The degree of spin polarisation near the Fermi level of crystals that contain ruthenium and the search for a target value

For a set of 11 crystals that contain ruthenium, the task is to find one with a degree of spin polarisation near the Fermi level of 62.9 %, within 4.0 %. Candidates are calculated one by one with PBE in FLEUR.

Below, the table lists the mean atomic mass of each candidate, which is already known.

```
candidate,mean atomic mass (u)
Co2NiRu (Pmm2),69
Sr2HfRuO6 (C2/m),55
Co2RhRu (Cm),80
CoNiRu (P3m1),73
Ba2ZrRuO6 (Fm-3m),56
Sr2RuSnO6 (P4/mmm),49
Ru2Ge3 (I4/mmm),84
MnGaPtRu (F-43m),105
Sr2RuSnO6 (I4/m),49
RuPbSO2 (P4/mmm),74
Ru6GePb (P-6m2),111
```

The choice was guided by earlier results for crystals that contain ruthenium, among which those with a higher mean atomic mass mostly have a lower degree of spin polarisation near the Fermi level.

The first candidate is Co2RhRu, and its degree of spin polarisation near the Fermi level comes out as 0.3 %.

The result is below the target, so we choose a crystal with a lower mean atomic mass, namely Sr2RuSnO6 (P4/mmm) (49 u). It gives 63.1 %.

This crystal meets the target within the tolerance, which ended the search after two runs.